### Finding the biaxial strain in the plane normal to [001] that gives SiC (P6_3mc) a set minimum direct gap

PBEsol calculations in the unnamed code are used to find the biaxial strain in the plane normal to [001] at which SiC (P6_3mc) has a minimum direct gap of 3.09 eV, to within 0.01 eV. Only the settings -3, -2.25, -1.5, -0.75 and 0 % are open for runs.

The first run, at 0 %, gives 3.24 eV.
The first run used a setting at one end of the available range, and its value came out too high. Only settings on one side remain, so the next run uses −0.75 %. It gives 3.22 eV.
Not far enough yet. −2.25 %, further on, yields 3.14 eV.
Drawing a straight line through the last two results gives about −3.19 %. −3 % is the nearest setting and yields 3.09 eV.
This meets the target within the tolerance, and no further runs are needed.